**Target volume per atom for Nb3Sb (Pm-3n): search over biaxial strain in the (001) plane**

For Nb3Sb (Pm-3n), we look for the biaxial strain in the (001) plane at which the volume per atom equals 17.742 Å³ to within 0.040 Å³. Each run uses AM05 in VASP 6.6.1. The available runs cover -3.6, -2.4, -1.2 and 0 % and no other settings.

The first run, at 0 %, gives 18.052 Å³. Setting -2.4 % is tried next and gives 17.471 Å³. The choice follows from the last result being too high, since stretching a crystal usually gives it more volume. A straight line through the last two runs reaches the target at about -1.3 %. The nearest available setting is -1.2 %, which gives 17.757 Å³. That meets the target of 17.742 Å³ within the tolerance. The search ends after three runs.